# Finding the biaxial strain in the (0001) plane that gives NiAgAsCl (R3m) a chosen volume per atom

At which biaxial strain in the (0001) plane does NiAgAsCl (R3m) reach a volume per atom of 18.33 Å³, within 0.04 Å³? We answer this with PET-MAD-S 1.6 calculations in UPET. Runs can only be done at -1.5, -0.75, 0, +0.75 and +1.5 %.

The first run, at -0.75 %, gives 17.94 Å³. So far the result is too low. Given that stretching a crystal usually gives it more volume, 0 % is the natural next step, and it gives 18.13 Å³. Drawing a straight line through the last two points puts the target near +0.79 %. We run the closest available setting, +0.75 %, and get 18.33 Å³. That is close enough to the target of 18.33 Å³, and the search stops here.